Search among crystals that contain nitrogen for a target band gap

Which of 15 crystals that contain nitrogen has a band gap of 3.20 eV, within 0.10 eV? Candidates are run in turn with AM05 in Elk 10.4.9. The geometries were taken from a previous relaxation with PBE.

The mean atomic mass is already known for all candidates and is listed as follows.

```
candidate,structure,mean atomic mass (u)
AlN,P6_3/mmc,20.49
ScN,P6_3/mmc,29.48
WN,NiAs type,98.92
BN,zinc blende,12.41
ZrHfTaN3,P-3m1,82.11
Sc2AlInN4,Pmmm,35.97
ZrNbN2,P4/mmm,53.04
AlGa2N3,P3m1,34.74
Sc5Ga2N7,C2/m,33.02
MoN,NiAs type,54.98
ScN,rock salt,29.48
WMoN2,P-3m1,76.95
Sc2InN3,P-3m1,41.13
TaWN2,Pmm2,98.20
AlN,zinc blende,20.49
```

Guiding rule, from earlier results for crystals that contain nitrogen: the mean atomic mass and the band gap mostly move in opposite directions, so a higher mean atomic mass points to a smaller band gap.

Run 1: WN, 0.00 eV. Too low. Moving to a lower mean atomic mass, AlGa2N3 (34.74 u) is calculated and yields 2.18 eV. The result is too low. BN, with a lower mean atomic mass (12.41 u), follows and gives 4.30 eV. This is too high, so a crystal with a higher mean atomic mass is next: Sc5Ga2N7, with 33.02 u. It gives 0.42 eV. Below target. The next candidate, AlN (P6_3/mmc), has a lower mean atomic mass of 20.49 u and returns 3.26 eV. This crystal meets the target, and no further candidates need to be checked.